### Crystals of space group P-6m2 screened for a target maximum zone-centre phonon frequency without LO shift

A crystal with a maximum zone-centre phonon frequency without LO shift of 680 cm⁻¹ (tolerance 20 cm⁻¹) is sought among 11 crystals of space group P-6m2. Each candidate is calculated in turn, using PBEsol in VASP 6.6.1.

The table below lists the bulk modulus for each candidate, as obtained in earlier calculations.

```
candidate  bulk modulus (GPa)
RbSrCO3F                   49
Ba3Te2Se                   33
LaScIn2O6                 132
NbW2CN2                   387
Mg5HgO6                   118
WMo3N4                    391
VWN2                      377
TaAlMoC                   202
K2Be2AsP                   45
K3IBr2                     14
Al2NiCu                   137
```

Among crystals of space group P-6m2, earlier results indicate that a higher bulk modulus mostly goes with a higher maximum zone-centre phonon frequency without LO shift. The choice of candidates was guided by this.

1. Starting with Al2NiCu, a maximum zone-centre phonon frequency without LO shift of 351 cm⁻¹ is obtained.
2. Since the result is too low, TaAlMoC follows, its bulk modulus being higher at 202 GPa. It gives 670 cm⁻¹.

This crystal is the one sought, and the search ends here.